Screening crystals of space group I-4m2 by effective hole mass

Among 10 crystals of space group I-4m2, one with an effective hole mass of 3.292 mₑ is sought, within 0.070 mₑ. The effective hole mass comes from PBE runs in SIESTA, one candidate after the other. The crystal structures were relaxed beforehand with PBEsol. The table lists the minimum direct gap of each candidate, taken from earlier calculations.

| candidate | minimum direct gap (eV) |
|---|---|
| Si9Ge | 0.51 |
| AlGa2As3 | 0.91 |
| GaB2PN2 | 0.96 |
| YSc2GaN4 | 0.59 |
| Si2Ge3Sn | 0.31 |
| LaMg2TaN4 | 0.60 |
| Al3Ga2As4P | 1.32 |
| ZrTi2GeO8 | 1.70 |
| ZrHfTi2O8 | 3.49 |
| AlB2PN2 | 1.24 |

Earlier results for crystals of space group I-4m2 suggest that a larger minimum direct gap usually comes with a larger effective hole mass. The search uses this. Starting with YSc2GaN4 gives 0.299 mₑ. That is too low, so the next candidate has a larger minimum direct gap: ZrHfTi2O8, at 3.49 eV. It gives 3.323 mₑ. This crystal meets the target of 3.292 mₑ, and the search ends after two runs.